Selection of a crystal by density of states near the Fermi level from crystals of space group R-3m

Which of 13 crystals of space group R-3m has a density of states near the Fermi level of 0.216 states/eV per atom within 0.030 states/eV per atom is determined by optB88-vdW calculations in CP2K, one candidate at a time. The underlying structures come from a prior relaxation with PBEsol.

The candidates, with their known mean atomic mass:

| candidate | mean atomic mass (u) |
|---|---|
| YSc3As4 | 65 |
| AlRe3 | 146 |
| AlMo3 | 79 |
| Li3Al2 | 15 |
| YSc3Sb4 | 89 |
| CdAu | 155 |
| YSc3P4 | 43 |
| AuPt | 196 |
| Zr3Mo2N5 | 54 |
| AlW3 | 145 |
| Ta3Al | 142 |
| Zr5Al2C3 | 55 |
| Ta5Al2C3 | 99 |

Earlier results for crystals of space group R-3m show that those with a higher mean atomic mass mostly have a higher density of states near the Fermi level, which guides the choice.

The density of states near the Fermi level of Ta3Al, the first candidate, comes out as 0.840 states/eV per atom. The value is above the target. A candidate with a lower mean atomic mass, Li3Al2 at 15 u, gives 0.193 states/eV per atom. The result meets the target of 0.216 states/eV per atom within tolerance, and the search ends with this crystal after two runs.